Dependence of the volume per atom of Si3Ge4Sn (Amm2) on biaxial strain in the (010) plane

The biaxial strain in the (010) plane is varied until the calculated volume per atom of Si3Ge4Sn (Amm2) comes within 0.1 Å³ of 23.4 Å³. All runs use GFN1-xTB in tblite. The setting can take only the values -3, -2, -1 and 0 %, and no others are available for calculation.

The search begins at 0 %, where the result is 24.1 Å³. At this stage the result was too high. It is known that stretching a crystal usually gives it more volume. Accordingly, the search moved to -2 %, where the calculated value was 23.6 Å³.

Drawing a straight line through the two latest results gives about -2.8 % for the target. The run is made at -3 %, the nearest available setting, and yields 23.3 Å³. This satisfies the tolerance. In total the search comprised three runs.